### Finding the share of Si replaced by Ge at which Si (diamond) reaches a target bulk modulus

The bulk modulus of Si (diamond) depends on the share of Si replaced by Ge. Runs with PET-OMAD-S in UPET 0.3.1 are used to find where it comes to 76.68 GPa, within 1.00 GPa. Runs can only be done at 0, 37.5, 50, 87.5 and 100 %. Nothing in between is available.

A first run at 37.5 % gives a value of 79.57 GPa. The value is above the target. To find the direction, a second run is made at 50 %, giving 76.61 GPa.

The target of 76.68 GPa is met within the tolerance, and the search finishes after two runs. Between the runs, interpolation gives about 49.7 % as the point of exactly 76.68 GPa.